Using VASP 6.6.1 with PBE, runs at several values of the biaxial strain in the (0001) plane are made until the density of Si5Ge3Sn2 (R3m) is within 0.01 g/cm³ of 3.99 g/cm³. Runs are available only at the following settings: -0.75, 0, +0.75 and +1.5 %.

At 0 %, the starting point, the result is 4.08 g/cm³. At this point the value is too high. We know that stretching a crystal usually lowers its density. Following that, the next choice is +0.75 %, and the result is 4.04 g/cm³. A linear estimate based on the last two runs suggests +1.69 %. Since +1.5 % is the nearest setting available, that is where the next run goes. It gives 3.99 g/cm³. This result is close enough to the target of 3.99 g/cm³, and the search stops after three runs.